### Finding a crystal with a given ionisation energy among films that contain gallium

The question here is which of 11 films that contain gallium has an ionisation energy of 6.59 eV, within 0.06 eV. The ionisation energy is calculated with HSE06@PBE in GPAW, one candidate at a time. The structures used here are not relaxed with the same method. They were relaxed earlier with PBEsol. Earlier calculations give the band gap for every candidate, as shown in the following table.

```
candidate          crystal structure                     film  band gap (eV)
Al4GaP5(100)                     I-4                   13.0 Å          1.449
GaIn2P3(11-20)                  P3m1                    6.1 Å          1.167
Ga2In2Sb3P(11-20)                  –    9 Å, P at the surface          1.571
GaIn3N4(10-10)                     –  12 Å, Ga at the surface          0.885
GaInAsP(010)                      Pm                    6.1 Å          1.090
Al3Ga2As3P2(010)                  Cm                    5.9 Å          0.988
GaAl3N4(11-20)                  P3m1                    6.3 Å          3.784
Li3AlGa2O6(010)                 C2/m                    4.3 Å          3.704
Y2AlGaN4(010)                     Cm                    3.5 Å          2.686
Li2AlGaO4(010)                  C2/m                    4.3 Å          3.680
GaN(10-10)                  wurtzite                    5.5 Å          3.099
```

For films that contain gallium, earlier results suggest that a larger band gap usually comes with a higher ionisation energy, and the search follows this. We start with Al4GaP5(100). Its ionisation energy is 5.96 eV. Since the value falls short of the target, Y2AlGaN4(010) was taken next because of its larger band gap of 2.686 eV. The result is 4.51 eV. The rule of thumb fails for Y2AlGaN4(010), whose result lies further from the target. So the band gap is not the only thing that counts. We continue the search. Since the value falls short of the target, GaAl3N4(11-20) was taken next because of its larger band gap of 3.784 eV. The result is 6.73 eV. The last two results, joined by a straight line, suggest a band gap of about 3.715 eV. Among those left, Li3AlGa2O6(010) (3.704 eV) is closest. The result is 6.66 eV. Since the result exceeds the target, the next choice is Li2AlGaO4(010), whose band gap of 3.680 eV is smaller. It yields 6.64 eV. This crystal is the one the search was for. It took five runs to find it.